### Setting the density of SiC (wurtzite) by variation of biaxial strain in the (10-10) plane

Task: find the biaxial strain in the (10-10) plane at which SiC (wurtzite) has a density of 3.272 g/cm³ (tolerance 0.005 g/cm³). Calculations are run with PBEsol in Quantum ESPRESSO 7.5. The available settings are limited to -1, -0.5, 0, +0.5 and +1 %.

The search begins at +1 %, which gives 3.166 g/cm³. Because stretching a crystal usually lowers its density, and the value obtained so far is too low, the search was moved to 0 %. This run gave 3.220 g/cm³. A straight line through the last two runs reaches the target at about -0.96 %. The nearest available setting, -1 %, gives 3.274 g/cm³. This falls within the tolerance, so no further settings were tried.